The question addressed was at which pressure the lattice parameter c of NbN (WC type) attains 2.894 Å, within 0.001 Å. It was answered by rSCAN calculations performed with VASP 6.6.1. The accessible settings are restricted to 0, 3, 6, 9 and 12 GPa, and no runs are possible at any other value.

At 9 GPa, a value of 2.873 Å was obtained in the first run. So far the result is too low. It is known that pressure usually shortens the lattice parameters. Accordingly, 6 GPa is chosen as the next setting, and 2.880 Å is obtained. According to a straight line through the last two runs, the target lies at about 0.0 GPa. The closest setting available, 0 GPa, gave 2.894 Å. This lies within the tolerance, and the search is ended.

A record of the runs, in the order in which they were made, is given below.

```
pressure (GPa)  c (Å)
9               2.873
6               2.880
0               2.894
```